### Selecting from crystals of two elements by minimum direct gap

Problem: which of 10 crystals of two elements has a minimum direct gap of 1.37 eV, within 0.08 eV? We calculate the minimum direct gap one candidate at a time, with WC in GPAW 26.7.0. The crystal structures were relaxed beforehand with PBE+D3(BJ). The following table lists the mean atomic mass of each candidate, which is known beforehand.

| candidate | mean atomic mass (u) |
|---|---|
| MoS2 (R3m) | 53.4 |
| GeF4 (I4/mmm) | 29.7 |
| MoSe2 (P6_3/mmc) | 84.6 |
| SnF4 (I4/mmm) | 38.9 |
| AuBr (I4_1/amd) | 138.4 |
| TiF4 (I4/mmm) | 24.8 |
| HfSe2 (CdI2 type) | 112.1 |
| CdCl2 (R-3m) | 61.1 |
| PbF4 (I4/mmm) | 56.6 |
| HfS2 (CdI2 type) | 80.9 |

For crystals of two elements, earlier results link the mean atomic mass to the minimum direct gap. A higher mean atomic mass mostly comes with a smaller minimum direct gap. The search follows this trend.

The search begins with PbF4, which gives 2.17 eV. The last result lies above the target. We pick MoSe2, since its mean atomic mass of 84.6 u is higher. Its result is 1.44 eV. The tolerance is met. We have found the crystal after two runs.